Which biaxial strain in the (001) plane gives the target strain normal to the plane in K2TaNbO6 (P4mm)

Which biaxial strain in the (001) plane gives K2TaNbO6 (P4mm) a strain normal to the plane of -1.19 %, within 0.10 %? This is found by calculation, with r2SCAN in VASP. Calculations are limited to -2, -1, +1 and +2 %.

First run at -1 %: the result is 1.13 %. So far the result is too high. It is known that a crystal that is stretched in a plane usually gets thinner across it. The search therefore moves to +1 %, which gives -0.86 %. Right direction, too short a step. At +2 %, further on, the value is -1.59 %. The search ends without a match. +1 % and +2 % are neighbours among the available settings, and their results bracket -1.19 %, yet both fall outside the tolerance. The closer one is +1 %, with -0.86 %. Linear interpolation puts the target at about +1.5 %.